The question for NbVO4 (Cmmm) is at which strain along [100] under uniaxial stress its density of states near the Fermi level reaches 0.62 states/eV per atom, within 0.01 states/eV per atom. I am answering it with PBEsol calculations in VASP. I can only run calculations at the following settings: -3, -2, -1 and 0 %.

I started at 0 %, which gives 0.56 states/eV per atom.
First run: extreme setting, value too low. Remaining settings lie on one side. Run at -2 % gives 0.65 states/eV per atom.
A straight line through the last two runs reaches the target at about -1.3 %. The nearest available setting is -1 %, which gives 0.60 states/eV per atom.
No setting meets the tolerance. The target of 0.62 states/eV per atom lies between the results for -2 % and -1 %, which are neighbours among the available settings, but neither result is close enough. The closer of the two is -1 %, at 0.60 states/eV per atom. A straight line between the two results reaches the target at about -1.4 %.